# A search over biaxial strain in the (0001) plane for the wanted minimum direct gap of Ga3AsP2 (P3m1)

Which biaxial strain in the (0001) plane brings the minimum direct gap of Ga3AsP2 (P3m1) to 1.724 eV? We accept anything within 0.020 eV. To find out, we run G0W0@PBE in ABINIT. One point on the geometry. The structures come from an earlier relaxation with PBEsol. The catch is that runs exist for -1.6, -0.8, 0, +0.8 and +1.6 % and for nothing in between.

The search begins at 0 %, which gives 1.805 eV. Too high. With only one point, the direction is unclear. A second run at +0.8 % gives 1.715 eV. That is close enough to the target. The search took two runs. Between the runs, interpolation gives about +0.720 % for a value of exactly 1.724 eV.